At which biaxial strain in the (010) plane does the band gap of Hf2SiSnO8 (Cmm2) reach 2.597 eV, within 0.020 eV? Calculations with PBE in VASP 6.6.1 should answer this. The available settings are -1.5, -0.75, 0, +0.75 and +1.5 %, and no others.

Run one is at 0 % and yields 2.728 eV. The value is above the target. To see which way the setting acts, we try -1.5 % and get 2.947 eV. A straight line through the last two runs reaches the target at about +0.90 %. The nearest available setting is +0.75 %, which gives 2.606 eV. That matches 2.597 eV within the tolerance, so no more runs are needed.